For AgW3 (Cmmm), the pressure is varied until the lattice parameter a reaches 3.1809 Å within 0.0005 Å. Each run is a PBEsol calculation in GPAW 26.7.0. At present, the runs are limited to 0, 1.5, 3 and 4.5 GPa.

At 0 GPa, the starting run gives 3.1844 Å.

The value so far is too high. Since pressure usually shortens the lattice parameters, the next run uses 3 GPa, which gives 3.1771 Å.

The last two runs, joined by a straight line, point to about 1.4 GPa. The nearest setting available is 1.5 GPa, and it gives 3.1807 Å.

With 3.1807 Å at 1.5 GPa, the target of 3.1809 Å is met, and the search ends after three runs.